Question: which of the 12 films with (11-20) faces has an ionisation energy of 4.6 eV, within 0.1 eV? The ionisation energy is calculated with PBE+D3(BJ) in VASP 6.6.1, one candidate at a time. All structures were first relaxed with PBEsol. Values of band gap from earlier calculations are as follows.

| candidate | crystal structure | film | band gap (eV) |
|---|---|---|---|
| BaSrPI(11-20) | R3m | 6.9 Å | 0.7 |
| MgSnN2(11-20) | R3m | 3.4 Å | 1.2 |
| InGaZnO4(11-20) | R3m | 8.3 Å | 1.4 |
| Mg2BrCl3(11-20) | P-6m2 | 6.5 Å | 3.1 |
| Zn3Hg2SeS4(11-20) | R3m | 7.9 Å | 1.6 |
| NaBiS2(11-20) | R-3m | 16.1 Å | 1.5 |
| Zn3Cd2S5(11-20) | R3m | 5.9 Å | 2.3 |
| Zn3SeS2(11-20) | P3m1 | 3.9 Å | 2.7 |
| MgZn3S4(11-20) | P3m1 | 9.6 Å | 2.8 |
| MgZnO2(11-20) | P3m1 | 9.8 Å | 2.1 |
| InCuO2(11-20) | R-3m | 9.9 Å | 0.3 |
| Al2SbP(11-20) | P3m1 | 4.1 Å | 1.7 |

Earlier results for films with (11-20) faces show that those with a larger band gap mostly have a higher ionisation energy. This guides the choice among the candidates.

First, MgZn3S4(11-20). Result: 6.1 eV. Too high. Next candidate, smaller in band gap: NaBiS2(11-20) (1.5 eV), with 4.8 eV. Estimate (straight line, last two results): band gap of 1.3 eV. Remaining candidate closest to it: InGaZnO4(11-20), 1.4 eV. Result: 6.0 eV. Against the rule of thumb, InGaZnO4(11-20) moved the result away from the target. Band gap alone does not decide, and the search goes on. Since the last result is too high, the next candidate has a smaller band gap: InCuO2(11-20), at 0.3 eV, giving 4.5 eV. The result matches the target 4.6 eV, so this is the crystal looked for. The search stops after four runs.